## Tuning the maximum zone-centre phonon frequency without LO shift of SiGe (zinc blende) by pressure

Calculations with CHGNet 0.3.0+D3(BJ) in the chgnet package were used to locate the pressure at which the maximum zone-centre phonon frequency without LO shift of SiGe (zinc blende) came to 305.8 cm⁻¹, within 5.0 cm⁻¹. Only the settings 0, 2, 4 and 6 GPa were available for the calculations.

A first calculation was performed at 4 GPa and yielded 354.1 cm⁻¹. As the value lay above the target and its dependence on the setting was not yet known, a second point at 2 GPa was calculated. It gave 304.1 cm⁻¹. This met the target of 305.8 cm⁻¹ within the tolerance, completing the search after two runs.